### Screening crystals of space group R-3c for a target formation energy

Which of these 10 crystals of space group R-3c has a formation energy of 0.2907 eV/atom, within 0.0300 eV/atom? We calculate the formation energy one candidate at a time, using PET-OMat-S in UPET. Mean nearest-neighbour distance for each candidate, known from earlier calculations:

| candidate | mean nearest-neighbour distance (Å) |
|---|---|
| VAl5 | 2.72 |
| AlH3 | 1.72 |
| Cs4PbBr6 | 3.31 |
| CoH3 | 1.59 |
| In2S3 | 2.59 |
| Al5Ru | 2.73 |
| Pd2PtBi3 | 2.88 |
| Fe3C | 1.91 |
| TaAl5 | 2.77 |
| Pd3C | 2.07 |

In earlier results for crystals of space group R-3c, mean nearest-neighbour distance and formation energy mostly move in opposite directions. A larger mean nearest-neighbour distance points to a lower formation energy. The next candidate is picked on that basis. The first run is on Al5Ru. It gives -0.2774 eV/atom. Too low. We choose Pd3C, with a smaller mean nearest-neighbour distance of 2.07 Å. It gives 0.1442 eV/atom. Linear estimate from the last two results: mean nearest-neighbour distance near 1.84 Å. Closest remaining candidate: Fe3C, at 1.91 Å. Result: 0.0329 eV/atom. Fe3C went the wrong way. So the mean nearest-neighbour distance is not all that counts. We go on. Being below the target, the result points to a smaller mean nearest-neighbour distance. For CoH3 (mean nearest-neighbour distance 1.59 Å), the calculation gave 0.2860 eV/atom. This is the crystal that was looked for. The search ends after four runs.